### Finding the biaxial strain in the (001) plane at which Ga3InSb2As2 (Pm) has the desired mean nearest-neighbour distance

The aim is to find the biaxial strain in the (001) plane at which the mean nearest-neighbour distance of Ga3InSb2As2 (Pm) comes to 2.5158 Å, within 0.0020 Å. Calculations with PBEsol in VASP 6.6.1 are used for this. The available settings are limited to -3, -2, -1 and 0 %, and no runs can be made at other values.

Starting at 0 %, the result is 2.5268 Å. As stretching a crystal usually moves its atoms apart, and the present result is too high, the setting -1 % lies on the appropriate side. Its run gives 2.5151 Å. This value meets the tolerance, and no further runs are needed. For exactly 2.5158 Å, interpolation between the runs gives a setting of about -0.94 %.